This search looked for the share of Pd replaced by Cu at which Co4Pd3 (C2/m) had a lattice parameter a of 11.2556 Å, within 0.0030 Å. All runs used EAM in LAMMPS 22 Jul 2025. The available settings were 0, 6.67, 11.11 and 16.67 %, and no runs were made at other values.

We started at 11.11 %, which gave 11.2424 Å.

Because the value was too low and one run could not tell the direction, the next run was placed at 16.67 %. It gave 11.2193 Å.

The last two runs, joined by a straight line, pointed to about 7.9 %. The next run was therefore made at 6.67 %, the nearest available setting, and gave 11.2471 Å.

That moved toward the target without reaching it, and we continued to 0 %, which gave 11.2609 Å.

The target of 11.2556 Å lay between the results for 0 % and 6.67 %, but neither came within the tolerance. The closest was 0 %, with 11.2609 Å. A straight line between the two results reached the target at about 2.6 %.